**Sr2TaGaO6 (I4/m): biaxial strain in the (001) plane needed for a given strain normal to the plane**

Looking for the biaxial strain in the (001) plane that gives Sr2TaGaO6 (I4/m) a strain normal to the plane of 0.5 % (within 0.1 %). Using PBE in VASP. Settings are limited to -1, -0.5, +0.5 and +1 %. Other values cannot be run.

First calculation at +1 % gives −0.9 %.

The result is too low. From physics, a crystal that is stretched in a plane usually gets thinner across it. So the search goes to −0.5 %. It gives 0.5 %.

Close enough to 0.5 %. Search done after two runs.